We look among 8 crystals that contain mercury for one whose transverse speed of sound equals 1.546 km/s to within 0.020 km/s. Each candidate in turn receives a PET-OMat-S calculation in UPET 0.3.1. Earlier calculations give the mean nearest-neighbour distance of each candidate, as the following table lists.

| candidate | mean nearest-neighbour distance (Å) |
|---|---|
| CdHgTeS (R3m) | 2.66 |
| Zn2Hg2SeS3 (P3m1) | 2.44 |
| Cd4Hg2SeS5 (P3m1) | 2.59 |
| RbHgBr3 (cubic perovskite) | 3.06 |
| BeCdHgSe3 (P3m1) | 2.46 |
| Mn2HgTe3 (I-4m2) | 2.77 |
| CuAgHgGeSe4 (Ama2) | 2.47 |
| Zn3Hg2Se3S2 (R3m) | 2.48 |

The choice of the next candidate follows a trend seen in earlier results for crystals that contain mercury: a larger mean nearest-neighbour distance mostly comes with a lower transverse speed of sound.

A first calculation, for CdHgTeS, returns 1.287 km/s. Too low a value calls for a smaller mean nearest-neighbour distance. With 2.44 Å, Zn2Hg2SeS3 fits, and its calculation yields 1.889 km/s. From a linear estimate through the last two points, the target requires a mean nearest-neighbour distance near 2.57 Å. The nearest remaining candidate is Cd4Hg2SeS5, at 2.59 Å, which gives 1.735 km/s. This search does not reach its target of 1.546 km/s. After three runs, the results and the guiding rule confine the mean nearest-neighbour distance of the wanted crystal to values between 2.59 Å and 2.66 Å, a range that no untried candidate occupies. The value nearest to it is 1.735 km/s, obtained for Cd4Hg2SeS5.